# Crystals that contain oxygen screened for a target density

Among 11 crystals that contain oxygen, the task is to find one with a density of 5.51 g/cm³, within 0.09 g/cm³. The density is calculated with vdW-DF-C09 in SIESTA 5.4.2, one candidate at a time. Each candidate's mean atomic mass is already available and is shown in the table below.

```
candidate,structure,mean atomic mass (u)
Zr2Al2O7,C2/m,32
BaNbO3,cubic perovskite,56
Ba2BiSbO6,R-3,70
BaTiO3,R3m,47
ScGaCu2O4,P2/m,38
KNbO3,R3m,36
LiNbO3,R3c,30
Sr2ZrHfO6,P4/mmm,54
Zn2CdO3,Cm,49
TiWO5,Amm2,45
ZrSiO4,I4_1/amd,31
```

Among crystals that contain oxygen, a higher mean atomic mass has mostly gone together with a higher density in earlier results, and the search uses this to choose the next candidate.

Starting with Zr2Al2O7, the calculated density is 4.31 g/cm³.

Since the value is too low, the next choice is BaTiO3, with a higher mean atomic mass of 47 u. The result is 6.08 g/cm³.

A linear estimate puts the target at a mean atomic mass of about 42 u. Of the remaining crystals, TiWO5 comes closest with 45 u, and its calculation gives 5.72 g/cm³.

That is too high. A candidate with a lower mean atomic mass is needed, so ScGaCu2O4 (38 u) comes next and gives 5.34 g/cm³.

After four runs, the search ends without a match. The results so far, together with the rule that guided the search, place the wanted crystal at a mean atomic mass between 38 u and 45 u. None of the remaining candidates falls in that range. The closest result was that of ScGaCu2O4, at 5.34 g/cm³.